### Tuning the film height of SnSe2 (single layer) by biaxial strain in its plane

The study seeks the biaxial strain in its plane at which SnSe2 (single layer) has a film height of 3.16 Å, within 0.01 Å. We run PBE in ABINIT 10.8.3 to find it. Runs are available at -1.2, 0, +1.2 and +2.4 % and at no other setting.

Our first run uses +2.4 % and returns 3.13 Å. Because the first run sits at an extreme setting and falls short of the target, every remaining candidate lies on one side of it. The next run uses 0 % and yields 3.19 Å.

The last two runs define a straight line that hits the target at about +1.2 %. We calculate at the nearest available setting, +1.2 %, which gives 3.16 Å. The value is close enough to the target, so the search concludes after three runs.

The table below lists every run described above, in the order we carry them out.

| strain (%) | height (Å) |
|---|---|
| 2.4 | 3.13 |
| 0 | 3.19 |
| 1.2 | 3.16 |